Aim: find the biaxial strain in the (001) plane at which the Fermi velocity of NbNi3 (I4/mmm) reaches 4.033 ×10⁵ m/s, within 0.007 ×10⁵ m/s. Calculations with AM05 in VASP answer this. The crystal structures were relaxed beforehand with r2SCAN, a different method. Calculations can be done at -1.5, -0.75, 0, +0.75 and +1.5 % and at no other setting.

First run at 0 %. Result: 4.014 ×10⁵ m/s. The result lies below the target. A second run at -1.5 % is needed to find the direction. It gives 4.061 ×10⁵ m/s. The last two runs define a straight line. It meets the target near -0.61 %. The closest setting is -0.75 %, which gives 4.050 ×10⁵ m/s. Settings -0.75 % and 0 % are neighbours. Their results bracket 4.033 ×10⁵ m/s, but neither lies within the tolerance. No setting in between is available. Best result: -0.75 %, with 4.050 ×10⁵ m/s. Estimate from a straight line: about -0.40 %.